Task: find the biaxial strain in the (001) plane at which the volume per atom of CoCuSi2 (Pmc2_1) reaches 12.46 Å³ within 0.01 Å³, using PBEsol calculations in VASP. Only the settings 0, +0.75, +1.5 and +2.25 % are available for runs.

Start at +1.5 %, which gives 12.38 Å³. The current value is too low. As stretching a crystal usually gives it more volume, +2.25 % is the setting to try next. It gives 12.45 Å³. This matches 12.46 Å³ within the tolerance. The search ends after two runs.